We determine, with r2SCAN in VASP, the strain along [001] under uniaxial stress at which Al2GaSb3 (I-4m2) attains a minimum direct gap of 0.967 eV to within 0.006 eV. Structures were relaxed beforehand with PBEsol. The accessible settings are restricted to -1, -0.5, 0, +0.5 and +1 %.

Starting at 0 % gives 1.062 eV. This is too high, and one run does not show the direction, so a second run follows at +0.5 %. It gives 1.083 eV.

The last step moved the wrong way. The next run, at -0.5 %, gives 1.017 eV. The last two results, joined by a straight line, meet the target near -1.26 %. At -1 %, the closest available setting, the value is 0.971 eV. This is within tolerance of the target, and no further runs are needed.